The pressure at which As3Se2S (P-3m1) reaches a given change in volume per atom

We seek the pressure at which As3Se2S (P-3m1) has a change in volume per atom of −18.3 %, to within 0.6 %, and determine it with PBEsol calculations in GPAW 26.7.0. Only a discrete set of settings can be examined here, namely 5, 10, 15 and 20 GPa.

The first run, at 5 GPa, gives −6.6 %. A value that is too high at the very edge of the range leaves only one side to search. Of the settings on that side, 10 GPa comes next. It gives −11.0 %.

By a linear estimate from the two latest runs the target lies at about 18.3 GPa, so the next run is made at 20 GPa, the nearest setting available. It gives −18.4 %. With this result inside the tolerance, the search is complete. It took three runs.